The question here is at which strain along [001] under uniaxial stress the transverse strain of Hf2TeSe2S (Cm) comes within 0.040 % of -0.252 %. I answered it with PBE+D3(BJ) calculations in GPAW 26.7.0. Only the settings -2.4, -1.2, +1.2 and +2.4 % are open to calculation here.

A first calculation at -2.4 % gives 0.438 %.

The current value is too high. From physics, a crystal that is stretched in one direction usually shrinks across it. The next setting is therefore -1.2 %, and there the value is 0.219 %.

The linear estimate from the last two runs is about +1.4 %. I used +1.2 %, the nearest setting available, and it gives -0.226 %.

The result meets the target of -0.252 % within the tolerance, so the search ends after three runs.